Calculations with G0W0@PBE in VASP 6.6.1 are used to identify which of 13 crystals that contain potassium reaches a minimum direct gap of 11.121 eV, within 0.300 eV, by taking the candidates one at a time. Before these calculations, the crystal structures had been relaxed with a different method, namely PBE. The following table gives the known mean atomic mass of each candidate.

```
candidate	structure	mean atomic mass (u)
K2TaNbO6	P4/mmm	45
KF	rock salt	29
K2PtF6	P-3m1	43
KNaLi2Se2	P4mm	39
KAuBr2	P-3m1	99
KNbO3	R3m	36
KBr	CsCl type	60
KTlBr2	P-3m1	101
KHF2	I4/mcm	20
KI	CsCl type	83
K2NaCl3	I4/mmm	35
K2Sn2O3	R-3m	52
KCdF3	cubic perovskite	42
```

Earlier results for crystals that contain potassium show that those with a higher mean atomic mass mostly have a smaller minimum direct gap. This trend guides the choice of which candidate to try next. The first candidate is K2TaNbO6, and its minimum direct gap comes out as 2.950 eV. That result is too low, so a crystal with a lower mean atomic mass comes next: KHF2, whose mean atomic mass is 20 u. It gives 10.984 eV. With that, the search is over, since this crystal matches the target within the tolerance after two runs.